This search examines 14 films that contain tin for an ionisation energy of 7.715 eV, with a tolerance of 0.100 eV. Each candidate is calculated individually with r2SCAN, using the unnamed code. The candidates and their band gap, as known from earlier calculations, are given in the table below.

```
candidate	crystal structure	film	band gap (eV)
BeCdSn2P4(100)	I-4	14.2 Å	0.177
GeSn3(11-20)	P3m1	4.5 Å, H-capped	2.530
SrSnS3(010)	Pnma	5.8 Å	2.028
Si2GeSn(11-20)	R3m	8.3 Å, H-capped	1.432
GeSnO4(001)	P2_1/c	7.7 Å	1.708
SiGeSnN4(010)	P2_1/m	7.9 Å	0.469
GeSn2C(100)	Pmn2_1	7.8 Å	0.452
MgSn2Pb2Se5(010)	Imm2	12.0 Å	0.973
GeSnSeS(11-20)	R3m	8.0 Å	1.098
Si3Ge2SnC2(11-20)	P3m1	3.6 Å	1.163
SnO2(0001)	P3_221	8.4 Å	2.370
Sn2Te5(010)	C2/m	4.3 Å	1.196
Ge2SnO6(001)	C2/c	10.6 Å	1.827
Sr2TiSnO6(100)	I4/m	5.6 Å	3.633
```

Among films that contain tin, a larger band gap has in earlier results mostly gone with a higher ionisation energy, and the selection is guided accordingly.

1. The first calculation, for GeSn2C(100), gives 4.582 eV.
2. This is too low, so a crystal with a larger band gap is taken next. The choice is SnO2(0001), with a band gap of 2.370 eV, and it gives 7.714 eV.

This crystal therefore meets the target of 7.715 eV, and the search concludes after two runs.